This study searches among 12 point defects in crystals that contain nitrogen for one with a substitution energy of 3.19 eV, to within 0.30 eV, calculating candidates one by one with r2SCAN in the unnamed plane-wave code.

Previous calculations supply the change in volume per atom of all candidates, as shown in the table below.

| candidate | crystal structure | defect | change in volume (%) |
|---|---|---|---|
| Nb5C2N3 | Cm | Hf-doped, cell of 30 atoms | 0.746 |
| Sc4AlN5 | I4/m | O-doped, cell of 30 atoms | −0.276 |
| La2PN | R-3m | C-doped, +1% biaxial strain in the (0001) plane, cell of 28 atoms | 0.545 |
| Mg3BN3 | P6_3/mmc | As-doped, cell of 56 atoms | 3.989 |
| YSc4InN6 | Cm | Ti-doped, cell of 24 atoms | −1.560 |
| ZnAlNO | Pca2_1 | C-doped, cell of 32 atoms | 1.095 |
| YSc2N3 | Cmcm | Ge-doped, cell of 24 atoms | 5.725 |
| BC2N | P222_1 | P-doped, −0.8% biaxial strain in the (010) plane, cell of 32 atoms | 2.175 |
| HfNbCN | R3m | Zr-doped, cell of 28 atoms | 1.069 |
| In5P3N2 | R3m | Pb-doped, cell of 30 atoms | 1.288 |
| Sc3InN4 | Pmm2 | Hg-doped, +2% biaxial strain in the (001) plane, cell of 32 atoms | 0.814 |
| ZrMoN2 | P-6m2 | O-doped, cell of 36 atoms | 0.296 |

Previous work on point defects in crystals that contain nitrogen indicates that a larger change in volume per atom usually accompanies a higher substitution energy. This relation helps decide which candidate to try next.

Starting with C-doped ZnAlNO, we obtain 4.62 eV. The value is above the target. The next candidate therefore has a smaller change in volume per atom: C-doped La2PN, at 0.545 %, gives 3.36 eV. This crystal is therefore the one that was looked for, and the search ends here.